At which biaxial strain in the (010) plane does the in-plane stress of Fe2Co (Fmmm) reach 2.140 GPa, within 0.500 GPa? We answer this with calculations using PET-OMat-S in UPET. Runs are available at -1.5, -0.75, +0.75 and +1.5 % and at no other settings.

Our starting point is +1.5 %, which gives 4.612 GPa. A value that is too high can be corrected with some basic physics: more stretching needs more tensile stress. So we move to +0.75 %. This gives 2.401 GPa. That is within the tolerance, and no further runs are needed.